Suppose we need W7Mo (C2/m) with an in-plane stress of −12.489 GPa, within 1.000 GPa. Which biaxial strain in the (001) plane achieves this? Calculations with PET-OMAD-S in UPET will tell. Calculations are available only at the following settings: -2.4, -1.2, +1.2 and +2.4 %.

At +2.4 %, the first result is 10.267 GPa. Recall that more stretching needs more tensile stress. The value so far being too high, the next run takes +1.2 %, and the result is 5.251 GPa. The linear estimate from the last two runs is about −3.0 %. Taking the nearest setting, −2.4 %, we find −11.797 GPa. So −2.4 % is the answer, giving −11.797 GPa.

Gathered in one place, the runs of this exercise are listed below in the sequence in which they were made.

```
strain (%)  in-plane stress (GPa)
2.4                        10.267
1.2                         5.251
−2.4                      −11.797
```